Problem: at which biaxial strain in its plane does the minimum direct gap of GaSbBr6 (single layer) reach 2.306 eV, within 0.006 eV? We answer this with PBE calculations in GPAW 26.7.0. Calculations are available only at the following settings: 0, +1.5, +3 and +6 %.

A first calculation at +6 % returns 2.358 eV. Here the first result is too high, and it came from an extreme setting. That leaves settings on one side only. Taking +1.5 % next, we obtain 2.292 eV.

The linear estimate from the last two runs is about +2.5 %. Taking the nearest setting, +3 %, we find 2.323 eV. No setting meets the target of 2.306 eV. Its value falls between the results for +1.5 % and +3 %, which are neighbours, but both miss it. Of the two, +1.5 % comes closest at 2.292 eV, and linear interpolation places the target at about +2.2 %.